## Tuning the uniaxial stress of Ga2O3 (R-3) by strain along [0001] under uniaxial stress

Calculations with SevenNet-0 in SevenNet 0.13.0 serve to establish the strain along [0001] under uniaxial stress at which Ga2O3 (R-3) attains a uniaxial stress of 4.9 GPa, within 0.5 GPa. The available runs are restricted to the settings -2.4, -1.2, +1.2 and +2.4 %.

At −1.2 %, the first run yields −2.4 GPa. It is known that more stretching needs more tensile stress. With the present value too low, the appropriate next setting is +2.4 %, and it gives 4.7 GPa. This meets the target within the tolerance, and the search is concluded.